To find a crystal with a mean nearest-neighbour distance of 2.1107 Å (within 0.0400 Å) among 13 crystals that contain tin, I ran PBEsol calculations in VASP, one candidate after another. For guidance, the table below gives the known mean atomic mass of each candidate.

| candidate | structure | mean atomic mass (u) |
|---|---|---|
| LuMn6Sn6 | P6/mmm | 93.60 |
| Si5Ge2Sn | P3m1 | 50.55 |
| Ca2HfSnO6 | P4mm | 47.34 |
| YAu2Sn | Heusler | 150.39 |
| AuPdSn8 | C222 | 125.31 |
| Sn4TeSeS2 | P2/c | 93.19 |
| Si3GeSn2As8 | Pm | 70.98 |
| ZnIn2SnP4 | Amm2 | 67.20 |
| CuAgAuSn | Pmmm | 121.77 |
| EuZnSn | Immm | 112.02 |
| Sn2Pb3Te4Se | Cm | 144.84 |
| SrSn6N8 | Imm2 | 60.80 |
| BaMn2SnO6 | P4/mmm | 46.19 |

For crystals that contain tin, previous results suggest that where the mean atomic mass is higher, the mean nearest-neighbour distance is mostly larger too. I let that guide the search.

The search began with Sn4TeSeS2, giving 2.8892 Å.

With the result too high, I turned to BaMn2SnO6, which has a lower mean atomic mass (46.19 u), and obtained 2.0599 Å.

Drawing a straight line through the two latest results gives about 49.07 u for the mean atomic mass. Si5Ge2Sn, at 50.55 u, is the nearest of the remaining crystals, and its result was 2.4040 Å.

Since the result is above the target, I picked Ca2HfSnO6, whose mean atomic mass is lower, at 47.34 u. It came out at 2.0969 Å.

This crystal fits the target, so no further candidates needed checking.